# Search among crystals of space group Fd-3m for a target volume per atom

Sought is a crystal among 9 crystals of space group Fd-3m whose volume per atom is 19.0 Å³ (within 0.2 Å³). Candidates are calculated one after the other with MACE-MPA-0, using MACE.

The table below gives the known mean atomic mass of every candidate.

```
candidate,mean atomic mass (u)
Ta2Mn2O7,53.07
TaAgO3,67.36
TiNbN2,42.20
Ta,180.95
Sn2Sb2O7,53.90
Ca2Ta2O7,50.37
Cu3S4,45.55
Ta2Sn2O7,64.66
CoNi,58.81
```

Earlier results for crystals of space group Fd-3m show that those with a higher mean atomic mass mostly have a larger volume per atom. This was used to guide the choice of candidates.

Ca2Ta2O7 is calculated first, and its volume per atom comes out as 13.4 Å³. The value lies below the target, and a candidate with a higher mean atomic mass is taken: TaAgO3 (67.36 u), which gives 14.6 Å³. Too low a value is found, so the search moves to a higher mean atomic mass. For Ta, with 180.95 u, 18.9 Å³ is obtained. The search is complete at this point. The crystal sought is this one, found after three runs.